Searching crystals of space group R-3c for a target band gap

Which of 14 crystals of space group R-3c has a band gap of 3.58 eV, within 0.10 eV? The band gap is calculated for one candidate at a time. The calculations use PBEsol in GPAW.

We start from known values. Earlier calculations give the formation energy of all candidates, listed here.

| candidate | formation energy (eV/atom) |
|---|---|
| Al2S3 | -1.1095 |
| TiBiO3 | -2.0956 |
| CdSe3C | 0.2687 |
| LaAlO3 | -3.3810 |
| MgTiO3 | -2.9089 |
| Sr3As2 | -1.0694 |
| NiSbO3 | -0.9077 |
| NaNO3 | -1.0515 |
| YCoO3 | -2.3418 |
| NbAl5 | -0.2430 |
| Ca3TiCoO6 | -2.6407 |
| Li2I3 | -1.0370 |
| YAlS3 | -1.5029 |
| ZrCdS3 | -1.0852 |

The choice is guided by earlier results. In crystals of space group R-3c, the formation energy and the band gap mostly move in opposite directions. A higher formation energy points to a smaller band gap.

The search begins with CdSe3C. The band gap is 0.22 eV. The result is below the target. A crystal with a lower formation energy is needed. YCoO3 has a formation energy of -2.3418 eV/atom, and it gives 0.27 eV. Too low. The next candidate needs a lower formation energy. That is LaAlO3, at -3.3810 eV/atom. Its result is 3.96 eV. A linear estimate from the last two results gives a formation energy of about -3.2740 eV/atom. MgTiO3 is nearest among those left. Its formation energy is -2.9089 eV/atom, and it gives 2.43 eV. Consider where the search now stands. Judging by the results and the search rule, the wanted formation energy lies between -3.3810 eV/atom and -2.9089 eV/atom. Every candidate still untried falls outside this interval. The best result so far is that of LaAlO3. It reached 3.96 eV. The search therefore closes without a match.